Question: at which biaxial strain in the (0001) plane does the strain normal to the plane of TiTaNb2Co8 (R3m) reach −0.86 %, within 0.20 %? Answered by calculations with r2SCAN in VASP 6.6.1. Available settings for the runs: -3, -1.5, +1.5 and +3 %. No other values can be run.

Run 1, at −1.5 %, gives 1.08 %.

Value too high at this point. Because a crystal that is stretched in a plane usually gets thinner across it, the correction points toward +1.5 %. Run at +1.5 %: −1.00 %.

That meets the target −0.86 % within tolerance. Search stopped after two runs.